For BN (P6_3/mmc), the band gap depends on the number of layers. The search seeks a band gap of 4.120 eV, within 0.020 eV. The calculations use PySCF 2.15.1 with LDA. Structure relaxation was done earlier, with r2SCAN+rVV10. Runs can be made at 1, 2, 3 and 5 layers only.

At 3 layers, the first result is 4.201 eV. The value is above the target. The direction is not yet known, so a second run follows at 5 layers. The result is 4.108 eV. The result lies within the tolerance. No further runs were needed.